The lattice parameter c of AlInGe (P6_3/mmc) should come to 6.23 Å, within 0.02 Å. The question is which pressure achieves this, and PBEsol calculations in the unnamed plane-wave code settle it. The calculations could be run only at 0, 2, 4 and 6 GPa.

A first run at 0 GPa returns 8.08 Å. A known effect guides the next step: pressure usually shortens the lattice parameters. The value so far is too high. So the search moves to 4 GPa. That run gives 6.28 Å.

That was the right direction, just too short a step. So we push on to 6 GPa. The result is 6.20 Å. Here the search comes up empty. The target of 6.23 Å falls between the results of the neighbouring settings 4 GPa and 6 GPa. Neither one is close enough. 6 GPa comes nearest, with 6.20 Å. Interpolating in a straight line suggests the target would be reached at about 5.2 GPa.